Here we search for the strain along [001] under uniaxial stress that gives ScAuSn (half-Heusler) a volume per atom of 22.04 Å³, with a tolerance of 0.02 Å³, by running PBEsol calculations in SIESTA 5.4.2. Runs are available at -1.5, 0, +1.5 and +3 % and at no other settings.

We start at 0 % and get 22.16 Å³.

It helps to recall that stretching a crystal usually gives it more volume. With the value too high, this points us toward -1.5 %, which gives 22.05 Å³. That result is close enough to 22.04 Å³, and we can stop.